Calculations with LDA in Elk 10.4.9 determine the band gap of 13 crystals that contain sulfur, one at a time, until one comes to 2.515 eV, within 0.100 eV. The crystal structures were relaxed beforehand with PBE.

Known values of the mean atomic mass for all candidates are given below.

```
candidate	mean atomic mass (u)
Hg3SeS2 (P3m1)	124
CdPbS2 (R-3m)	96
CdS (zinc blende)	72
SnPbSeS (P4/mmm)	109
Hf2SN (P4/mmm)	101
CdSnSeS (P4/mmm)	86
CaS (P6_3/mmc)	36
CaS (zinc blende)	36
Y4P2S3 (P-43m)	57
MgSnS2 (P4/mmm)	52
Sn2SeS (Pmm2)	87
TaCu3S4 (P-43m)	62
MgCd2Te2S (Imm2)	89
```

Earlier data on crystals that contain sulfur show that the band gap is mostly smaller where the mean atomic mass is higher. This holds for crystals that contain sulfur and directs the search.

1. For CdS, the first candidate, the band gap comes out as 0.771 eV.
2. Since the value is below the target, CaS (P6_3/mmc) is chosen for its lower mean atomic mass of 36 u. Its result is 2.554 eV.

This is the crystal sought. The search took two runs.